For Al2PN (P3m1), we want a volume per atom of 14.66 Å³ (within 0.04 Å³) and ask which biaxial strain in the (0001) plane gives it. Calculations with PET-MAD-S 1.6 in UPET 0.3.1 were used to find out. The runs were limited to -2, -1, 0, +1 and +2 %, so no other settings were available to us.

The first run, at +1 %, gives 15.11 Å³. So far the value is too high. We know that stretching a crystal usually gives it more volume, so the next step was -1 %, which gave 14.68 Å³. This meets the target of 14.66 Å³ within the tolerance, which ends the search.